The task is to find which of 9 crystals that contain arsenic reaches a minimum direct gap of 4.9 eV ±0.2 eV. Candidates are run one by one with r2SCAN in the unnamed code.

The shortest interatomic distance of every candidate is already known from previous calculations:

| candidate | structure | shortest distance (Å) |
|---|---|---|
| Rb3AsF6 | Fm-3m | 2.047 |
| GaAlAs2 | R3m | 2.453 |
| Rb2KAsF6 | Fm-3m | 2.048 |
| AlAs | zinc blende | 2.459 |
| GaAs | zinc blende | 2.453 |
| LaAs | rock salt | 3.101 |
| InAs | zinc blende | 2.646 |
| Ba3As2 | P-3m1 | 3.283 |
| BAs | zinc blende | 2.071 |

Earlier results for crystals that contain arsenic show that a larger shortest interatomic distance mostly goes with a smaller minimum direct gap, which guides the choice here.

First up: GaAs, giving 1.0 eV. Fell short. Next, Rb3AsF6, whose shortest interatomic distance is smaller at 2.047 Å, gives 4.8 eV. It matches 4.9 eV, which ends the search after two runs.